Among 15 crystals that contain silicon, we look for a density of 5.2 g/cm³. A deviation of up to 0.2 g/cm³ is accepted. Candidates are calculated one by one with PBEsol, using SIESTA. We already have the mean atomic mass for all candidates. They are listed here.

<table>
<tr><th>candidate</th><th>structure</th><th>mean atomic mass (u)</th></tr>
<tr><td>TiSi3O8</td><td>C222</td><td>21.68</td></tr>
<tr><td>Si5Sn3</td><td>Pm</td><td>62.07</td></tr>
<tr><td>ZrHf3Si4</td><td>Pm</td><td>92.38</td></tr>
<tr><td>HfTi2NbSi4</td><td>Pmmm</td><td>59.93</td></tr>
<tr><td>ZnCo2Si</td><td>P4/mmm</td><td>52.83</td></tr>
<tr><td>CoNiPd2Si2Sn2</td><td>Pm</td><td>78.01</td></tr>
<tr><td>Si3Ge3PbC</td><td>Cm</td><td>65.17</td></tr>
<tr><td>WSiC2O8</td><td>Pm</td><td>30.33</td></tr>
<tr><td>Hf2WSiO8</td><td>Pm</td><td>58.07</td></tr>
<tr><td>SnSiO4</td><td>Pc</td><td>35.13</td></tr>
<tr><td>SiS2</td><td>rutile</td><td>30.74</td></tr>
<tr><td>NiPdSi</td><td>half-Heusler</td><td>64.40</td></tr>
<tr><td>NbWMo2Si8</td><td>I-4m2</td><td>57.78</td></tr>
<tr><td>MoSiC2</td><td>P-4m2</td><td>37.01</td></tr>
<tr><td>CoNi3Si2</td><td>Pmc2_1</td><td>48.53</td></tr>
</table>

We use a trend from earlier results. In crystals that contain silicon, the density is mostly higher when the mean atomic mass is higher. For WSiC2O8, the first candidate, the density is 4.9 g/cm³. Since the result is too low, we choose a crystal with a higher mean atomic mass. This is SnSiO4, at 35.13 u. Its result is 3.9 g/cm³. For SnSiO4, the value moved the wrong way. The mean atomic mass alone does not decide the result. We continue. Since the result is too low, we choose a crystal with a higher mean atomic mass. This is CoNi3Si2, at 48.53 u. Its result is 7.6 g/cm³. A straight line through the last two results reaches the target at a mean atomic mass near 39.84 u. The closest candidate still left is MoSiC2 (37.01 u), which gives 5.2 g/cm³. That matches the target. The search stops here.